### Reaching a set electron affinity in InN (zinc blende) by changing the thickness of a film with (110) faces

The question is at which thickness of a film with (110) faces the electron affinity of InN (zinc blende) reaches 4.337 eV, within 0.020 eV. We answer it with PBEsol calculations in Quantum ESPRESSO 7.5. Any run has to use one of 3.5, 5.3, 7.1 and 8.8 Å. Settings in between are not available.

The first run, at 7.1 Å, gives 4.690 eV. This is above the target, and one run is not enough to know which way to move. At 3.5 Å the result is 4.339 eV. This is close enough to 4.337 eV, within the tolerance. The search ends after two runs.